Screening crystals of space group P2_1/c for a target maximum zone-centre phonon frequency without LO shift

This memo covers a search through 12 crystals of space group P2_1/c for a maximum zone-centre phonon frequency without LO shift of 3552 cm⁻¹, with a tolerance of 100 cm⁻¹. I run r2SCAN+D3(BJ) calculations in the unnamed code on one candidate at a time. The candidates and their volumes per atom, taken from earlier calculations, are listed below.

| candidate | volume per atom (Å³) |
|---|---|
| SiS2 | 22.818 |
| HC5SIO | 16.213 |
| H3SeC4 | 12.046 |
| AsCl5 | 29.061 |
| C5Cl4 | 18.068 |
| TeH3C4 | 13.422 |
| As2TeH4C | 19.393 |
| H3C8NOF2 | 10.007 |
| H3C4S | 11.433 |
| H2SeC4N | 12.286 |
| H9C14NO | 9.195 |
| H11C19 | 10.198 |

Earlier results for crystals of space group P2_1/c show that those with a larger volume per atom mostly have a lower maximum zone-centre phonon frequency without LO shift. This relation guides the choice among the candidates.

1. Starting with C5Cl4, I obtain a maximum zone-centre phonon frequency without LO shift of 1542 cm⁻¹.
2. That is too low, so the next candidate should have a smaller volume per atom. I chose H3C8NOF2, whose volume per atom is 10.007 Å³. It gives 3454 cm⁻¹.

The result meets the target value 3552 cm⁻¹, so this is the crystal I was looking for.